### Determination of the biaxial strain in its plane at which ZrPI (single layer) attains a specified film height

The film height of ZrPI (single layer) is to be brought to 3.13 Å, within 0.01 Å, by adjusting the biaxial strain in its plane. Each run is a PBEsol calculation in the unnamed plane-wave code. The available runs are limited to the settings 0, +1, +2 and +3 %.

Starting at +2 %, one obtains 3.17 Å. Since the result is too high and its trend with the setting is not yet known, a further run follows at 0 %, with 3.25 Å. Linear estimation from the last two runs suggests +3.0 %. Taking the nearest available setting, +3 %, one obtains 3.13 Å. This falls within the tolerance of the target, so the search ends.

Table of runs, in order of execution:

```
strain (%)  height (Å)
2                 3.17
0                 3.25
3                 3.13
```